The question addressed is at which biaxial strain in the (001) plane the density of In2AsN (Pmn2_1) reaches 5.966 g/cm³, within 0.020 g/cm³. This is answered by PBE calculations in Quantum ESPRESSO 7.5. Calculations can be carried out only at the following settings: 0, +1.2, +2.4 and +3.6 %.

A first run was made at 0 %, giving 6.088 g/cm³. The result so far is too high. Given that stretching a crystal usually lowers its density, the appropriate next setting is +2.4 %, and the value obtained with it is 5.922 g/cm³. Drawing a straight line through the last two results gives about +1.8 % for the target. At +1.2 %, the nearest setting available, 6.012 g/cm³ was found. Between the neighbouring settings +1.2 % and +2.4 %, the results pass the target of 5.966 g/cm³, yet neither is within the tolerance. It is estimated by linear interpolation that the target is reached at about +1.8 %. The closest value obtained is 5.922 g/cm³, with +2.4 %.

The runs reported so far are collected in the following table, in the order in which they were made.

```
strain (%)  density (g/cm³)
0                     6.088
2.4                   5.922
1.2                   6.012
```